There are 14 crystals of three elements to choose from. We want one with a maximum zone-centre phonon frequency without LO shift of 480.4 cm⁻¹, give or take 20.0 cm⁻¹. Each candidate is calculated in turn with PBEsol in VASP.

The volume per atom of every candidate is already known from earlier calculations. Here they are.

```
candidate     structure  volume per atom (Å³)
AlIn3Bi4           P3m1                 36.37
Zn4Se3S           P-4m2                 21.59
Ca2AsCl            R-3m                 25.78
Na3Cl2F          I4/mmm                 19.20
ScAlO3             C2/m                 11.22
MgAs2O6         P-42_1m                  9.91
WMoC                R3m                 12.21
Cs2PdI6          I4/mmm                 39.17
Sc3AlCu2         P4/mmm                 17.39
LaOF       half-Heusler                 15.35
TiTaAl2            Pmmm                 16.04
K3Cu3As2           R-3m                 23.79
Zn6Te5Se             Cm                 26.96
NiAgSn2           P-3m1                 19.31
```

Earlier results for crystals of three elements show a pattern. Those with a larger volume per atom mostly have a lower maximum zone-centre phonon frequency without LO shift. This guides the choice of the next candidate.

We start with Zn6Te5Se. The result is 202.4 cm⁻¹. That is too low. So the next crystal should have a smaller volume per atom. We pick TiTaAl2, with 16.04 Å³. It gives 321.5 cm⁻¹. Too low. MgAs2O6 has a smaller volume per atom, namely 9.91 Å³, so it comes next. It gives 884.6 cm⁻¹. A straight line through the last two results puts the target at a volume per atom of about 14.31 Å³. Of the crystals left, LaOF comes closest, at 15.35 Å³. It gives 358.5 cm⁻¹. A linear estimate points to a volume per atom near 14.09 Å³. The nearest remaining candidate is WMoC, with 12.21 Å³. Its result is 674.8 cm⁻¹. So the search comes up empty. The wanted volume per atom should sit between 12.21 Å³ and 15.35 Å³. That follows from the results so far and from the rule that guided the search. But none of the remaining candidates lies in that range. The closest was LaOF, with 358.5 cm⁻¹.